This search looks for the pressure at which the lattice parameter a of GaSb3As4 (P3m1) equals 4.692 Å, with a tolerance of 0.005 Å. The calculations are done with PET-MAD-S 1.6 in UPET 0.3.1. Calculations are available only at 0, 1, 2 and 3 GPa.

Run one is made at 3 GPa and gives 4.683 Å.

It is established that pressure usually shortens the lattice parameters. With the value so far too low, the search continues at 2 GPa. The result is 4.709 Å. The target of 4.692 Å falls between the results of the neighbouring settings 2 GPa and 3 GPa. Both results lie outside the tolerance, so no setting is found. Of the two, 3 GPa comes closest, with 4.683 Å. Interpolating linearly gives about 2.7 GPa.